Target: a mean nearest-neighbour distance of 2.622 Å (tolerance 0.001 Å) for Cu2AuI3 (P3m1), to be reached by adjusting the strain along [11-20] under uniaxial stress. Method PBE+D4, code CP2K 2026.2. No settings other than -2.4, -1.2, 0, +1.2 and +2.4 % can be run.

The first run, at 0 %, gives 2.617 Å. Stretching a crystal usually moves its atoms apart. With the value too low, +2.4 % is the next setting, and it yields 2.622 Å. That meets the target of 2.622 Å. Search complete.